Target ionisation energy for Sc2O3 (P-3m1): scan of thickness of a film with (0001) faces

Which thickness of a film with (0001) faces gives Sc2O3 (P-3m1) an ionisation energy of 7.91 eV within 0.01 eV? Runs with HSE06 in the unnamed plane-wave code answer this. Crystal structures relaxed with PBEsol before these calculations. Runs are possible only at 5.5, 11.1, 16.6 and 22.2 Å.

The first run, at 11.1 Å, gives 8.05 eV. Too high. One run does not show which way to go, so a second run at 5.5 Å: 8.16 eV. Going the other way, to 16.6 Å, gives 7.97 eV. The step helped but not enough. Continuing to 22.2 Å gives 7.90 eV. The search is complete after four runs, as this result lies within tolerance.